# Finding the strain along [0001] under uniaxial stress that gives GaInSbAs (R3m) a target density

The question here is at which strain along [0001] under uniaxial stress the density of GaInSbAs (R3m) reaches 5.369 g/cm³, within 0.007 g/cm³, and we answer it with revTPSS calculations in VASP. Because runs can only be done at 0, +1.5, +3 and +4.5 %, the question has to be settled at one of these settings.

At 0 %, the first calculation yields 5.515 g/cm³. Our current value is too high. Physics points the way here: stretching a crystal usually lowers its density. Following that, we moved to +1.5 % and obtained 5.465 g/cm³.

Fitting a straight line through the two most recent results gives about +4.4 %, and the nearest setting, +4.5 %, yields 5.366 g/cm³. That is close enough to the target of 5.369 g/cm³, and no further runs are needed.